I sought the biaxial strain in the (11-20) plane at which the density of WTeO6 (P6/mmm) reaches 5.396 g/cm³ within 0.020 g/cm³, using PET-OMat-S calculations in UPET. Calculations can be carried out only at the following settings: -1.2, 0, +1.2 and +2.4 %.

I began at 0 % and obtained 5.524 g/cm³. Given that stretching a crystal usually lowers its density, and that the value so far was too high, the appropriate next setting was +1.2 %. At this setting I found 5.409 g/cm³. The result agrees with the target within the tolerance, and the search was complete after two runs.